The aim is to find, among 16 crystals of space group P-6m2 that contain nitrogen, a crystal whose bulk modulus equals 316.5 GPa to within 9.0 GPa. Candidates are evaluated successively by PBEsol calculations with the unnamed plane-wave code. For each candidate, the formation energy has been determined in earlier calculations. These values are collected below.

| candidate | formation energy (eV/atom) |
|---|---|
| W2Mo3N5 | −0.422 |
| Ta2WN3 | −0.964 |
| GdYN2 | −1.659 |
| VW3N4 | −0.587 |
| Ta2Nb2VN5 | −1.305 |
| TiNb2CN2 | −1.048 |
| Sc3AlN4 | −1.710 |
| TaW2CN2 | −0.679 |
| Nb5MoN6 | −1.143 |
| ZrHfN2 | −1.869 |
| HfNb2VN4 | −1.368 |
| TiV2CN2 | −1.027 |
| TaW2N3 | −0.610 |
| TaWCN | −0.636 |
| VW2N3 | −0.687 |
| TiTa2CN2 | −1.066 |

Earlier results for crystals of space group P-6m2 that contain nitrogen show that those with a higher formation energy mostly also have a higher bulk modulus. This tendency guides the choice of candidates.

For the first candidate, ZrHfN2, the calculation yields 271.5 GPa. With the result too low, Sc3AlN4 is selected for its higher formation energy (−1.710 eV/atom). Its calculated value is 176.2 GPa. For Sc3AlN4, the value departed from the target against expectation, so the formation energy alone does not determine the outcome. The search proceeds nonetheless. With the result too low, Ta2WN3 is selected for its higher formation energy (−0.964 eV/atom). Its calculated value is 375.7 GPa. The linear estimate based on the preceding two results gives a formation energy of roughly −1.185 eV/atom. We therefore calculate Nb5MoN6 (−1.143 eV/atom), the closest remaining candidate, and obtain 345.9 GPa. A straight line through the last two results places the target at a formation energy of about −1.320 eV/atom. Among the remaining candidates, Ta2Nb2VN5 (−1.305 eV/atom) comes closest and gives 346.0 GPa. Contrary to the rule of thumb, Ta2Nb2VN5 moved the result away from the target. Evidently the formation energy does not account for everything, and the search goes on. With the result too high, HfNb2VN4 is selected for its lower formation energy (−1.368 eV/atom). Its calculated value is 318.0 GPa. This crystal is therefore the one sought, and the search ends after six runs.